**Screening crystals of space group I-42m for one particular minimum direct gap**

The task is to find, among 13 crystals of space group I-42m, one with a minimum direct gap of 0.710 eV, give or take 0.100 eV. Each candidate is calculated in turn with PBE in CP2K.

Earlier calculations already give the formation energy of each candidate. The table below lists them.

```
candidate   formation energy (eV/atom)
Na3NbO8                         -1.329
Zr2HfTiO8                       -3.353
GaCd2CuS4                       -0.622
Zr3GeO8                         -2.959
BaHf2SnO6                       -2.960
AlIn2BN4                        -0.255
Zr2HfSnO8                       -2.939
ZrHf2TiSe8                      -1.007
Li2ZnSnS4                       -0.893
Zr3HfO8                         -3.446
ScAlIn2N4                       -0.656
GaHgSe2                         -0.251
KScZr2O6                        -3.034
```

For crystals of space group I-42m, the formation energy and the minimum direct gap tend to move in opposite directions. Earlier results show that a higher formation energy mostly means a smaller minimum direct gap. The search follows that hint. The first calculation is for Na3NbO8. It yields 2.740 eV. The result is too high. The next pick is GaHgSe2, with a higher formation energy of -0.251 eV/atom. It returns 0.654 eV. The result falls within the tolerance. This is the crystal the search set out to find.